This search looked for a crystal among 11 crystals that contain sulfur whose minimum direct gap was 0.7 eV to within 0.1 eV. Each candidate was calculated separately with r2SCAN in the unnamed code. Before these calculations, the structures had been relaxed with r2SCAN+rVV10. The table below gives the known mean atomic mass of each candidate.

```json
[
  {"candidate": "ZnS", "structure": "Cmcm", "mean atomic mass (u)": 48.7},
  {"candidate": "Ga2GeSb2S7", "structure": "P3m1", "mean atomic mass (u)": 56.7},
  {"candidate": "GePS3", "structure": "Pc", "mean atomic mass (u)": 40.0},
  {"candidate": "PtSn2Se3S3", "structure": "Cm", "mean atomic mass (u)": 85.1},
  {"candidate": "CdS", "structure": "Cmcm", "mean atomic mass (u)": 72.2},
  {"candidate": "TiPtS4", "structure": "C2/m", "mean atomic mass (u)": 61.9},
  {"candidate": "ZrPtS4", "structure": "C2/m", "mean atomic mass (u)": 69.1},
  {"candidate": "SiPS3", "structure": "Pc", "mean atomic mass (u)": 31.0},
  {"candidate": "Sb2As4Te8S", "structure": "C2/m", "mean atomic mass (u)": 106.4},
  {"candidate": "Ge2SeS", "structure": "Pm", "mean atomic mass (u)": 64.1},
  {"candidate": "HfPtS4", "structure": "C2/m", "mean atomic mass (u)": 83.6}
]
```

For crystals that contain sulfur, earlier results indicated that minimum direct gap mostly fell as mean atomic mass rose, with a higher mean atomic mass giving a smaller minimum direct gap. Candidates were chosen accordingly.

Starting with Ga2GeSb2S7, the result was 0.9 eV. Being too high, the value called for a crystal with a higher mean atomic mass. TiPtS4, at 61.9 u, was chosen and gave 0.6 eV. This crystal met the tolerance, and the search ended with it. In total, two runs were made.